### Dependence of the strain normal to the plane of CaZn2P2 (P-3m1) on biaxial strain in the (10-10) plane

Calculations with MACE-MPA-0+D3(BJ) in MACE 0.3.16 are used to find the biaxial strain in the (10-10) plane at which the strain normal to the plane of CaZn2P2 (P-3m1) is 0.9 %, within 0.2 %. Only the settings -3, -1.5, +1.5 and +3 % are accessible to the calculations.

Starting at -3 %, the calculation returns 2.0 %. The current value is too high. It is known that a crystal that is stretched in a plane usually gets thinner across it. The search therefore moves to +1.5 %, which yields -0.9 %. From a linear estimate based on the last two runs, the target lies at about -1.3 %. The next run is therefore made at -1.5 %, the nearest available setting, and gives 1.0 %. Since this is within the tolerance, the search terminates here, having required three runs.